At which share of Zn replaced by Hg does the density of ZnS (zinc blende) reach 7.051 g/cm³, within 0.200 g/cm³? This was determined by PBEsol calculations in VASP. Results can be obtained at 0, 25, 50, 75 and 100 %, but not at intermediate or further settings.

The first run, at 0 %, gives 4.207 g/cm³. With the first run at the outermost setting and its value too low, only settings on the opposite side are left to consider. The next run, at 50 %, gives 6.187 g/cm³. According to a straight line through the last two values, the target should be met at roughly 72 %. The run at 75 %, the nearest setting available, gives 6.942 g/cm³. As this lies within the tolerance around the target value, 7.051 g/cm³, the search stops here after three runs.

The runs described above are listed below in the order in which they were carried out.

```
share replaced (%),density (g/cm³)
0,4.207
50,6.187
75,6.942
```